The aim here is to find the biaxial strain in the (001) plane at which ScInCu2O4 (C2/m) has a minimum direct gap of 1.32 eV, within 0.01 eV, using PBEsol calculations in VASP. Only the settings -2.25, -1.5, -0.75 and 0 % are available for runs in this workflow.

A first calculation at 0 % returns 1.27 eV. With the first run at the limit of the range giving too low a value, the remaining settings all lie on one side of it. Of these, -0.75 % is taken next. The result is 1.32 eV. This lies within the tolerance, so the search ends.